The aim is to find, among 11 crystals that contain oxygen, one with a Debye temperature of 281 K to within 20 K. I compute the Debye temperature for one candidate at a time using PET-OMat-S in UPET 0.3.1. The following table lists the mean atomic mass of all candidates, which is known beforehand.

| candidate | structure | mean atomic mass (u) |
|---|---|---|
| HfZnO3 | R-3 | 58.4 |
| Li8TaO6 | R-3 | 22.2 |
| Ca2CoWO6 | Fm-3m | 41.9 |
| Al2Si2O7 | Fd-3m | 20.2 |
| Al2MoO6 | P-31m | 27.3 |
| LaClO | P4/nmm | 63.5 |
| La2AlFeO6 | Fm-3m | 45.7 |
| Ca2ZrPtO6 | C2/m | 46.2 |
| ScBO3 | R-3c | 20.8 |
| MgGaInO4 | Imma | 39.0 |
| TaFePb2O6 | P4/mmm | 74.7 |

I guide the selection by a trend seen in earlier results for crystals that contain oxygen: a higher mean atomic mass mostly comes with a lower Debye temperature.

The first candidate is Li8TaO6, for which I obtain 572 K.

Too high. A crystal with a higher mean atomic mass comes next, namely Ca2ZrPtO6 at 46.2 u, which gives 460 K.

The value lies above the target, so I select LaClO, with a higher mean atomic mass of 63.5 u. I find 300 K.

The value agrees with 281 K within the tolerance, so this crystal is the answer to the search.